The aim was to find the pressure at which the lattice parameter a of Pd3Pt2Si3Ge2 (P3m1) reached 3.6607 Å, within 0.0060 Å. This was done with r2SCAN calculations in VASP. Runs could be performed only at 0, 2.5, 5 and 10 GPa.

A first run was made at 5 GPa and gave 3.6323 Å.

The value so far was too low. Since pressure usually shortens the lattice parameters, the next run used 0 GPa, which gave 3.6942 Å.

A straight line through the last two runs reached the target at about 2.7 GPa. The nearest available setting was 2.5 GPa, which gave 3.6616 Å.

That value was close enough to 3.6607 Å, and no further runs were made. In total the search took three runs.